Problem: which of 9 crystals that contain zirconium has a bulk modulus of 222 GPa, within 4 GPa? The bulk modulus is calculated with PET-OMat-S in UPET 0.3.1, one candidate at a time.

The formation energy of each candidate is known from earlier calculations:

```
candidate   structure  formation energy (eV/atom)
Zr3HfC3N          R3m                       -1.20
Zr2Ta2VN5       P-6m2                       -1.25
ZrNbSi2          Pmmm                       -0.43
ZrZnAl2N4          Pm                       -1.11
ZrHf2PdSi4         Pm                       -0.64
ZrMoSi3Ge        Amm2                       -0.31
Zr3HfSi4           Pm                       -0.91
Zr4CrN5          Immm                       -1.50
Zr2TiMoSi8         P2                       -0.51
```

Since earlier results for crystals that contain zirconium mostly pair a higher formation energy with a lower bulk modulus, this trend directs the search.

1. The search begins with Zr4CrN5, which gives 232 GPa.
2. To bring the value down, Zr3HfC3N is taken next, since its formation energy is higher (-1.20 eV/atom). The result is 224 GPa.

This is the crystal that was looked for, so the search ends here.